We had 12 crystals of four elements and wanted one with an effective hole mass of 0.50 mₑ, give or take 0.04 mₑ. Each candidate took its own PBE calculation in VASP 6.6.1, one after the other. The structures we used had already been relaxed with PBEsol, a different method from the one used here. Earlier calculations had already given us the band gap of all the candidates. They are listed here.

\begin{tabular}{lr}
\hline
candidate & band gap (eV) \\
\hline
CsLiTa2O6 (Pmm2) & 2.798 \\
LiLu4AlS8 (F-43m) & 1.274 \\
Mg2CdHgTe4 (Cm) & 1.046 \\
YSc2Al2N5 (R-3m) & 0.416 \\
Sr2MgB2Se6 (C2/m) & 1.024 \\
SrTi2PbO6 (Amm2) & 1.683 \\
Sc2GaInO6 (P-6m2) & 2.448 \\
Al2Ga3InN6 (P31m) & 2.135 \\
BaCaMg4P4 (P2/m) & 1.224 \\
ZnCdSi2S6 (R3) & 1.485 \\
Ba2Ca3As2O2 (I4/mmm) & 1.150 \\
LaYNb2O8 (C2) & 3.613 \\
\hline
\end{tabular}

For crystals of four elements, earlier results suggested that when the band gap was larger, the effective hole mass was mostly larger too. That steered the choice. First up was Ba2Ca3As2O2. Its effective hole mass was 0.86 mₑ. It was too high, so we went for a crystal with a smaller band gap. That was YSc2Al2N5, at 0.416 eV, and it came out at 0.45 mₑ. To bring the value up, the next pick had a larger band gap. It was Sr2MgB2Se6, whose band gap was 1.024 eV, and the result was 0.51 mₑ. So this was the crystal we had been looking for.